**BiSb3Te4Se2 (single layer): formation energy against share of Sb replaced by Sc**

At which share of Sb replaced by Sc does the formation energy of BiSb3Te4Se2 (single layer) reach -0.312 eV/atom, within 0.060 eV/atom? Calculations with PET-OMAD-S in UPET 0.3.1 answer this. The choice of setting is limited to 0, 33.3, 66.7 and 100 %.

We begin at 66.7 % and get -0.768 eV/atom.

This is below the target. With only one run, the direction is unclear. So we also run at 0 %. The result is -0.194 eV/atom.

The target is between the values at 0 % and 66.7 %. We try 33.3 % and get -0.487 eV/atom.

No setting meets the target. The settings 0 % and 33.3 % are neighbours, and -0.312 eV/atom lies between their results. Neither is close enough. The nearest is 0 %, which gives -0.194 eV/atom. Linear interpolation puts the target at about 13 %.